Calculations with PBE in VASP were used to find at which biaxial strain in the (010) plane the minimum direct gap of SrTiO3 (Amm2) came to 2.502 eV, within 0.002 eV. At no setting other than -2, -1, 0, +1 and +2 % was a run possible.

The search began at 0 %, where the calculation gave 2.508 eV. The result was too high, and by itself it could not show the direction to take. A run at −2 % followed and gave 2.474 eV. Next came −1 %, between −2 % and 0 %, whose results lay on either side of the target. It gave 2.502 eV. With this value inside the tolerance, the search was complete after three runs.